Target: a density of 7.011 g/cm³ for ErSc (WC type), within 0.050 g/cm³, set by pressure. Runs use PBEsol in the unnamed plane-wave code. Settings other than 0, 2, 4 and 6 GPa are not available.

Starting at 4 GPa gives 7.330 g/cm³.

The value so far is too high. Since pressure raises the density, the next setting is 2 GPa, which gives 7.024 g/cm³. The target 7.011 g/cm³ is met within the tolerance, which ends the search after two runs.